# Biaxial strain in the (001) plane required for a target band gap in AlAs (zinc blende)

The biaxial strain in the (001) plane that brings the band gap of AlAs (zinc blende) to 1.68 eV ± 0.02 eV is sought, using G0W0@PBE in ABINIT 10.8.3. The calculations used structures previously relaxed with PBE. The answer must come from runs at -4.5, -3, -1.5 and 0 %, since these are the only settings that can be computed.

A first calculation at 0 % yields 2.06 eV. The first run already used a setting at the end of the range, and its value came out too high. That leaves only the settings on one side of it, so the next run uses -1.5 %. It gives 1.95 eV. The last two runs, joined by a straight line, meet the target at roughly -5.2 %. The next run is at -4.5 %: 1.69 eV. With this result inside the tolerance, the search ends. It took three runs.

Below, the runs appear in the order in which they were made, with their results.

```
strain (%)  band gap (eV)
0                    2.06
-1.5                 1.95
-4.5                 1.69
```